To find the strain along [100] under uniaxial stress at which Ni3Sn2Bi2 (Cm) has a volume per atom of 19.918 Å³ (within 0.010 Å³), I ran a series of PET-OMat-S calculations with UPET 0.3.1. Only 0, +1, +2 and +3 % are available as settings for the runs.

Starting at 0 %, the calculation yields 19.747 Å³. At this point the result is too low. We know that stretching a crystal usually gives it more volume, so the search moves to +1 %, and that run gives 19.834 Å³. From a straight line through the last two runs, the target should be met at around +2.0 %. The closest setting is +2 %, and it gives 19.919 Å³. That meets the target within the tolerance, so we can stop here.

The table below lists every run from the steps above, in the order they were carried out.

<table>
<tr><th>strain (%)</th><th>volume per atom (Å³)</th></tr>
<tr><td>0</td><td>19.747</td></tr>
<tr><td>1</td><td>19.834</td></tr>
<tr><td>2</td><td>19.919</td></tr>
</table>